The aim is to find the share of Hf replaced by Zr that gives HfO2 (Pca2_1) a lattice parameter a of 5.228 Å, to within 0.002 Å. Runs with PBEsol in the unnamed plane-wave code settle the question. Runs are available only at the following settings: 0, 25, 50, 75 and 100 %.

At 75 %, the starting point, the result is 5.250 Å. Too high so far. To find out which way to move, a second run is done at 100 %, with a result of 5.258 Å. Drawing a straight line through the last two results puts the target near 6 %. The closest setting on offer is 0 %, and it gives 5.228 Å. That is within the tolerance, so the search ends here.